# Locating a required band gap among crystals that contain oxygen

Calculations with r2SCAN+D4 in VASP are used to find which of 14 crystals that contain oxygen has a band gap of 6.04 eV to within 0.20 eV, treating one candidate at a time. Prior to these calculations, the structures had been relaxed with PBE. The candidates are listed below together with their mean atomic mass, which is known in advance.

| candidate | structure | mean atomic mass (u) |
|---|---|---|
| Al3GaO6 | Cm | 24.67 |
| BaMgC2O6 | R-3c | 28.17 |
| AlInO3 | R3c | 37.96 |
| Ga2CdO4 | spinel | 45.12 |
| Mg3Zn5O8 | Pm | 32.99 |
| CaMgO2 | Fd-3m | 24.10 |
| Mg2AlGaIn2O8 | Pm | 35.92 |
| Al3BiO6 | Cm | 38.59 |
| Na2Li2Se3O | P3m1 | 39.10 |
| MgZnO2 | P3m1 | 30.42 |
| AlGaIn2O6 | P-6m2 | 42.23 |
| SiO2 | P4_12_12 | 20.03 |
| La4Bi2O3 | P-6m2 | 113.51 |
| GaInCuO4 | R3m | 44.58 |

For crystals that contain oxygen, the band gap is mostly smaller where the mean atomic mass is higher, according to earlier results. This relation informs the selection.

For MgZnO2, the first candidate, the result is 2.21 eV. The result lies below the target. Moving to a lower mean atomic mass, the next candidate is SiO2 (20.03 u), which gives 6.13 eV. This satisfies the tolerance, so the crystal is the one sought. The search required two runs in total.